Our search covers 12 films with (11-20) faces that contain selenium. The target is a minimum direct gap of 1.66 eV with a tolerance of 0.08 eV. Each step is one calculation with PBE in VASP 6.6.1.

For every candidate, the mean nearest-neighbour distance is already known from earlier calculations. Here they are.

| candidate | crystal structure | film | mean nearest-neighbour distance (Å) |
|---|---|---|---|
| Cd3SeS2(11-20) | P3m1 | 6.4 Å | 2.534 |
| Sn2Pb3SeS4(11-20) | R3m | 6.4 Å | 2.636 |
| Zn2CdSe3(11-20) | P3m1 | 6.2 Å | 2.470 |
| AgSnSe2(11-20) | R-3m | 8.1 Å | 2.633 |
| Cd3Hg3Te2Se4(11-20) | – | 7 Å, Se at the surface | 2.717 |
| InCuSe2(11-20) | R3m | 4.2 Å | 2.460 |
| AgSbTeSe(11-20) | P3m1 | 6.4 Å | 2.677 |
| ZnBeSe2(11-20) | P3m1 | 5.8 Å | 2.251 |
| Ga4CdAs4Se(11-20) | R3m | 6.2 Å | 2.482 |
| Sn2TeSe(11-20) | R-3m | 4.4 Å | 2.832 |
| Zn2SeS(11-20) | R3m | 7.9 Å | 2.338 |
| MgPbSeS(11-20) | R3m | 4.0 Å | 2.543 |

In earlier results for films with (11-20) faces that contain selenium, crystals with a larger mean nearest-neighbour distance mostly show a smaller minimum direct gap. The choice of candidate follows this trend.

1. First in line is ZnBeSe2(11-20). The calculated minimum direct gap is 2.73 eV.
2. The value is above the target. We therefore choose Zn2CdSe3(11-20), which has a larger mean nearest-neighbour distance of 2.470 Å, and obtain 1.70 eV.

This is within the tolerance of the target, so this crystal is the one we were looking for.